**Transverse strain of Si3Ge (P3m1) as a function of strain along [0001] under uniaxial stress**

The runs below seek the strain along [0001] under uniaxial stress at which Si3Ge (P3m1) has a transverse strain of -0.12 %, within 0.03 %. All of them were carried out with MACE-MPA-0 in MACE. Runs can be carried out at -1.6, -0.8, +0.8 and +1.6 % and at no other settings.

The first run, at -1.6 %, gives 0.27 %. The value so far was too high, and since a crystal that is stretched in one direction usually shrinks across it, the search moved to -0.8 %, which gave 0.13 %.

From a straight line through the previous two points, the target should lie at about +0.63 %. The run at +0.8 %, the closest setting available, returns -0.13 %. This is within the tolerance of the target, so the search ended here after three runs.

Each run mentioned in this section appears in the table below, arranged in the order of execution.

\begin{tabular}{lr}
\hline
strain (\%) & transverse strain (\%) \\
\hline
-1.6 & 0.27 \\
-0.8 & 0.13 \\
0.8 & -0.13 \\
\hline
\end{tabular}